Tuning the volume per atom of YTaO4 (P2/c) by biaxial strain in the (001) plane

The biaxial strain in the (001) plane required for YTaO4 (P2/c) to have a volume per atom of 12.32 Å³, within a tolerance of 0.02 Å³, is found through a series of PBE calculations in VASP 6.6.1. Runs can be carried out at -2.4, -1.6, -0.8 and 0 %, and at no other setting.

The first run, at 0 %, gives 12.60 Å³. The value obtained so far is too high. Since stretching a crystal usually gives it more volume, the next run uses -0.8 %, which gives 12.46 Å³.

A straight line through the last two runs reaches the target at about -1.60 %. The nearest available setting is -1.6 %, which gives 12.33 Å³. The target of 12.32 Å³ is thereby met within the tolerance, and the search ends after three runs.